Finding the biaxial strain in the (11-20) plane that gives AlPO4 (P3_121) a chosen band gap

The aim is to find the biaxial strain in the (11-20) plane at which AlPO4 (P3_121) has a band gap of 5.681 eV, within 0.004 eV. The runs use PBE in Quantum ESPRESSO 7.5. Calculations are available only at -2.4, -1.6, -0.8 and 0 %.

The search starts at -1.6 %. This gives 5.659 eV. This falls short of the target. A second run is needed to find the direction. At -2.4 %, the value is 5.681 eV. This is close enough to the target. The search took two runs in all.